We sought which of 12 crystals that contain antimony has an elastic constant C13 of 42.5 GPa, within 2.0 GPa, calculating the elastic constant C13 one candidate at a time with SevenNet-0 in SevenNet. Table entries below give the mean nearest-neighbour distance of each candidate as known from earlier calculations.

```
candidate,structure,mean nearest-neighbour distance (Å)
Al5SbAs2P2,R3m,2.434
Al2In2Sb2PN,P3m1,2.332
Mg2SiSnSb4,I-4,2.706
B6Sb5As,P3m1,2.227
VMnSb2,P-3m1,2.738
Sr4BiSb,I4mm,3.373
Ga5InSb6,R3,2.708
GaB3Sb2As2,P3m1,2.178
Al4SbAsP2,P-42m,2.437
AlGaSbP,P3m1,2.452
AlGaSbAs,P3m1,2.533
TaSbO4,I-4m2,2.046
```

Among crystals that contain antimony, a larger mean nearest-neighbour distance has mostly gone with a lower elastic constant C13 in earlier results, and the choice of candidates is guided by this.

We began with Ga5InSb6, whose elastic constant C13 comes out as 27.2 GPa. Being too low, this led us to a candidate with a smaller mean nearest-neighbour distance, namely AlGaSbP (2.452 Å), for which the calculation gives 42.6 GPa. This matches the target of 42.5 GPa within the tolerance, so this crystal is the one in question.